We look for the biaxial strain in the (0001) plane at which the density of CsMgCl3 (P6_3/mmc) reaches 3.08 g/cm³, within 0.01 g/cm³, and answer this with PBE calculations in VASP. We restrict the search to -4.5, -3, -1.5 and 0 %, since the setup allows runs at these settings only.

We start at -4.5 % and get 3.17 g/cm³. The current value is too high, and stretching a crystal usually lowers its density. The next run therefore uses -3 % and returns 3.08 g/cm³. The result matches 3.08 g/cm³ within the tolerance, and the search stops after two runs.